### Cs2Sn2Br3Cl3 (Pmm2): choice of biaxial strain in the (001) plane for a target minimum direct gap

This entry looks for the biaxial strain in the (001) plane at which Cs2Sn2Br3Cl3 (Pmm2) has a minimum direct gap of 0.50 eV, within 0.03 eV. The runs use PBEsol in VASP. Calculations can be run at -1.2, 0, +1.2 and +2.4 % and at no other settings.

The search starts at 0 %. The result there is 0.39 eV.

Too low. A single run cannot show the direction, so +2.4 % is tried next. It gives 0.58 eV.

A linear estimate from the last two runs puts the target near +1.4 %. The run is made at +1.2 %, the closest available setting. The result is 0.45 eV.

Between +1.2 % and +2.4 % there is no further setting. The target of 0.50 eV lies between their two results. Each misses it by more than the tolerance. The closer is +1.2 %, giving 0.45 eV. A linear estimate places the target near +1.7 %.